To find the strain along [100] under uniaxial stress at which the volume per atom of Ti2W5 (Fmmm) comes to 15.78 Å³ (within 0.01 Å³), I ran PET-OMAD-S calculations in UPET. Settings other than -1, 0, +1 and +2 % could not be run, so only those values are covered.

A first run at +1 % yields 15.73 Å³.

So far the result is too low, and stretching a crystal usually gives it more volume. That points to +2 %, and running it gave 15.78 Å³.

That is within tolerance of the target, so the search stops here.